Which thickness of a film with (0001) faces brings the electron affinity of ZnSnO3 (R-3) to 4.860 eV, within 0.050 eV, can be answered with PBEsol calculations in VASP, and that is what was done here. We can run the calculation at 4.7, 9.4, 14 and 18.7 Å and at no other setting.

Starting at 18.7 Å, the calculation yields 5.193 eV. The first run used the setting at the very end of the range, and its result was too high, so the search continued with the settings on the only side left, beginning with 9.4 Å. It gave 4.846 eV. That is within the tolerance of the target, so the search stops here.